The task is to find which of 8 crystals that contain tin has an elastic constant C33 of 97 GPa, to within 9 GPa. The elastic constant C33 is calculated for one candidate at a time with PET-OMAD-S in UPET 0.3.1. Earlier calculations give the following values of volume per atom for the candidates.

```json
[
  {"candidate": "Ti2Sn (P6_3/mmc)", "volume per atom (Å³)": 17.674},
  {"candidate": "MgSnSeS (R3m)", "volume per atom (Å³)": 22.074},
  {"candidate": "CuAuSn2 (R3)", "volume per atom (Å³)": 20.441},
  {"candidate": "SnC (wurtzite)", "volume per atom (Å³)": 15.944},
  {"candidate": "Sn2SbBr (P-6m2)", "volume per atom (Å³)": 30.836},
  {"candidate": "Hf3SnS8 (I-42m)", "volume per atom (Å³)": 20.063},
  {"candidate": "SiSn7 (P3m1)", "volume per atom (Å³)": 32.712},
  {"candidate": "Cs2Mg5Sn3 (I4/mmm)", "volume per atom (Å³)": 30.690}
]
```

Past results for crystals that contain tin suggest that a larger volume per atom mostly means a lower elastic constant C33, and this is used to guide the search.

We began with Ti2Sn, which gives 274 GPa. Since the value is too high, the search moves to a larger volume per atom and takes Cs2Mg5Sn3 (30.690 Å³), which yields 26 GPa. The value falls short of the target. We therefore moved to CuAuSn2, whose volume per atom is smaller at 20.441 Å³, and obtained 151 GPa. The value exceeds the target. We therefore moved to MgSnSeS, whose volume per atom is larger at 22.074 Å³, and obtained 97 GPa. This is the crystal sought, and the search ends after four runs.